Runs with LDA in CP2K determine at which pressure the density of CdF2 (fluorite) comes to 6.64 g/cm³, within 0.01 g/cm³. Runs can be made at 0, 1.5, 3 and 4.5 GPa and at no other settings.

Starting at 0 GPa, the result is 6.56 g/cm³. The value so far is too low. Since pressure raises the density, the next setting is 1.5 GPa, which gives 6.64 g/cm³. With the target of 6.64 g/cm³ met within tolerance, no further run is needed. The search took two runs.